Finding a target effective electron mass among crystals that contain gallium

Goal: among 8 crystals that contain gallium, one with an effective electron mass of 0.527 mₑ, within 0.010 mₑ. I run r2SCAN in GPAW on the candidates one after the other. All geometries come from an earlier relaxation with PBE. Earlier calculations give the following minimum direct gaps for the candidates:

| candidate | structure | minimum direct gap (eV) |
|---|---|---|
| LuGaO3 | R32 | 3.41 |
| ScAlGa2N4 | P3m1 | 2.90 |
| Al5GaN6 | R3 | 4.26 |
| LiGaAsI | R3m | 1.06 |
| ZnGa4HgS8 | C2 | 2.06 |
| GaBO3 | R-3c | 4.39 |
| Al2GaSb2As | P3m1 | 0.47 |
| GaCuSe2 | I-42d | 0.32 |

Earlier results for crystals that contain gallium show that those with a larger minimum direct gap mostly have a larger effective electron mass. I use this to choose the next candidate.

Starting with ZnGa4HgS8, I get an effective electron mass of 0.225 mₑ.

Too low. I moved to GaBO3, whose minimum direct gap is larger (4.39 eV), and got 0.526 mₑ.

This is within tolerance, so the search ends here after two runs.